## Selecting from crystals that contain arsenic by longitudinal speed of sound

Which of 12 crystals that contain arsenic has a longitudinal speed of sound of 5.10 km/s, to within 0.10 km/s? We calculate the longitudinal speed of sound with r2SCAN in VASP 6.6.1, one candidate at a time. The following table gives the mean atomic mass of all candidates, known before the search begins.

| candidate | mean atomic mass (u) |
|---|---|
| TaAs (I4_1md) | 128 |
| AlGaBiAs (I2_12_12_1) | 95 |
| Ga3SbAsP (Cm) | 73 |
| CaAs2O6 (P-31m) | 32 |
| Al3GaSbAs3 (R3m) | 62 |
| Al3As2P (P3m1) | 44 |
| Al3GaSbAs3 (Pm) | 62 |
| GaB2SbAs2 (P3m1) | 60 |
| K4CdAsP (R3m) | 54 |
| Al2AsP (Pmn2_1) | 40 |
| Sr2CaAsBr3 (P4/mmm) | 76 |
| AlInSbAs (P3m1) | 85 |

A useful guide comes from earlier results for crystals that contain arsenic. Those with a higher mean atomic mass mostly have a lower longitudinal speed of sound, so we pick candidates with this in mind.

Our first candidate, GaB2SbAs2, has a longitudinal speed of sound of 5.98 km/s.

The result is above the target. We therefore try AlInSbAs, with a higher mean atomic mass of 85 u, and obtain 4.45 km/s.

A straight line through the last two results puts the target at a mean atomic mass of about 74 u. Among the crystals left, Ga3SbAsP comes nearest, with 73 u, and it gives 5.05 km/s.

The search is finished, since this crystal comes close enough to 5.10 km/s. It took three runs.